# Finding the biaxial strain in the (0001) plane at which MoS2 (P6_3/mmc) reaches a given band gap

Exercise: at which biaxial strain in the (0001) plane does the band gap of MoS2 (P6_3/mmc) reach 0.66 eV, within 0.01 eV? We answer this with LDA calculations in VASP. Consider only -1, 0, +1 and +2 %, since runs at any other setting are not possible here.

We begin at -1 % and obtain 0.75 eV.

At the outermost setting the value is too high. The remaining candidates all lie on one side, and the next is +1 %. This run gives 0.69 eV.

Drawing a straight line through the last two results puts the target near +2.0 %. The closest setting available is +2 %. It gives 0.66 eV.

The result is within the tolerance of the target value, so no further run is needed. The search took three runs.